# Search among crystals that contain phosphorus for a given formation energy

The question here is which of 10 crystals that contain phosphorus has a formation energy of -0.1337 eV/atom, within 0.0200 eV/atom. I calculated the formation energy for one candidate at a time with PET-MAD-S 1.6 in UPET. The mean atomic mass of each candidate is already known and is listed below.

| candidate | structure | mean atomic mass (u) |
|---|---|---|
| WMoSbP3 | Cm | 82.4 |
| AlGa3TlP5 | R3m | 59.5 |
| Ga4AsP3 | P-4m2 | 55.8 |
| Al3GaSb2AsP | Pm | 62.5 |
| Ag6AsPSe8 | Pm | 86.6 |
| Y3ScP4 | Pm-3m | 54.4 |
| Ga2In3AsP4 | R3m | 68.3 |
| Al4Ga3As6P | Cm | 57.0 |
| Al3In3PN5 | P3m1 | 43.9 |
| Sn2PbP2 | P-4m2 | 101.3 |

The choice was guided by earlier results for crystals that contain phosphorus, in which a higher mean atomic mass mostly came with a higher formation energy.

I began with WMoSbP3, which gave -0.2496 eV/atom. To bring the value up, I chose Ag6AsPSe8, whose mean atomic mass is higher at 86.6 u. Its result was -0.1446 eV/atom. That places the crystal within the tolerance, and the search among the candidates ended there.